At what pressure does SrTiN2 (P4/nmm) have a band gap of 1.834 eV, within 0.010 eV? HSE06 runs in Quantum ESPRESSO 7.5 are used to find out. Structures come from an earlier relaxation with PBEsol. Runs are possible only at 0, 5, 10, 15 and 20 GPa.

The first run, at 0 GPa, gives 1.864 eV. Already at an end of the range, the first run gave a value that is too high. That leaves settings on one side only. Next is 5 GPa, which gives 1.813 eV. Between 0 GPa and 5 GPa, two neighbouring settings, the result passes 1.834 eV. Neither is close enough. 5 GPa is nearest, with 1.813 eV. By a straight line, the target would be reached at about 2.9 GPa.